We go through 8 films with (0001) faces one at a time, computing the minimum direct gap with LDA in GPAW, until one lands within 0.100 eV of 0.545 eV. Earlier calculations give the mean nearest-neighbour distance for each candidate, listed in the table below.

| candidate | crystal structure | film | mean nearest-neighbour distance (Å) |
|---|---|---|---|
| Na3Bi(0001) | P6_3/mmc | 9.6 Å | 3.073 |
| GeO2(0001) | P3_121 | 9.4 Å | 1.749 |
| Ga2O3(0001) | R-3c | 6.7 Å | 1.881 |
| GeS2(0001) | P3_221 | 9.2 Å | 2.167 |
| Te(0001) | P3_121 | 6.0 Å | 3.000 |
| KMo3S3(0001) | P6_3/m | 8.8 Å | 2.504 |
| In2S3(0001) | R-3c | 8.7 Å | 2.551 |
| LuOF(0001) | R-3m | 18.6 Å | 2.226 |

Within films with (0001) faces, earlier results show that a larger mean nearest-neighbour distance mostly means a smaller minimum direct gap. The search relies on this rule for these crystals only.

Starting candidate LuOF(0001). Result: 4.873 eV. Above target, so a larger mean nearest-neighbour distance is next: Na3Bi(0001) (3.073 Å) gives 0.178 eV. A straight line through the last two results puts the target at a mean nearest-neighbour distance of about 3.007 Å. Of the candidates left, Te(0001) comes nearest (3.000 Å) and gives 0.968 eV. The search stops here after three runs. The results so far and the search rule put the wanted mean nearest-neighbour distance between 3.000 Å and 3.073 Å, but none of the untried candidates falls in that range. The closest result is 0.178 eV for Na3Bi(0001).